### Finding the biaxial strain in the (0001) plane at which BN (P6_3/mmc) reaches a target band gap

Goal: find the biaxial strain in the (0001) plane that gives BN (P6_3/mmc) a band gap of 4.174 eV, to within 0.009 eV. Method: r2SCAN+rVV10 in VASP. Runs are possible only at -0.75, 0, +0.75 and +1.5 %.

The first run is at 0 %. It gives 4.108 eV. The value is too low. We do not yet know the direction, so we try −0.75 %. This gives 4.176 eV. This is within the tolerance. The search ends after two runs. To hit 4.174 eV exactly, the setting would be about −0.728 %. This is an interpolation between the runs.